The biaxial strain in the (10-10) plane is to be found at which AlBAsN (R3m) has a maximum zone-centre phonon frequency without LO shift of 838.7 cm⁻¹, within 2.0 cm⁻¹. Calculations are done with PET-OMat-S in UPET. Runs are restricted to the settings -2.25, -1.5, -0.75 and 0 %.

The search begins at 0 %, which gives 827.4 cm⁻¹.

The result from the first run, made at one end of the settings, is too low. The search is thus confined to one side, and -0.75 % follows. The value obtained is 837.4 cm⁻¹.

This is within the tolerance of the target, and the search ends.